For TiAg (P4/nmm), we search for the strain along [001] under uniaxial stress that gives a maximum zone-centre phonon frequency without LO shift of 311.50 cm⁻¹ within 0.60 cm⁻¹, using LDA in VASP. A run is possible at -1.5, -0.75, 0, +0.75 and +1.5 %, and at no setting in between or beyond.

Starting at 0 %, the calculation gives 306.25 cm⁻¹.

The value lies below the target. A single run cannot tell the direction, so we try −0.75 % next and obtain 309.54 cm⁻¹.

A straight line through the last two runs reaches the target at about −1.20 %. The nearest available setting is −1.5 %, which gives 311.90 cm⁻¹.

This value falls within the tolerance of the target, so the search ends here after three runs.

The table below gives each run in the sequence in which it took place.

\begin{tabular}{lr}
\hline
strain (\%) & max. phonon at Γ, no LO shift (cm⁻¹) \\
\hline
0 & 306.25 \\
-0.75 & 309.54 \\
-1.5 & 311.90 \\
\hline
\end{tabular}